## Solving for strain along [0001] under uniaxial stress: the elastic constant C13 of AlBP2 (R3m)

We look for the strain along [0001] under uniaxial stress that brings the elastic constant C13 of AlBP2 (R3m) to 45.3 GPa within 0.6 GPa, using PBEsol in Quantum ESPRESSO 7.5. The set of possible settings consists of -0.8, 0, +0.8 and +1.6 % and nothing in between.

We start at 0 % and obtain 52.9 GPa.

The result lies above the target. To find the direction, we run at +1.6 %, which yields 45.0 GPa. We accept this result, since it falls within the tolerance around the target 45.3 GPa. The search ends after two runs.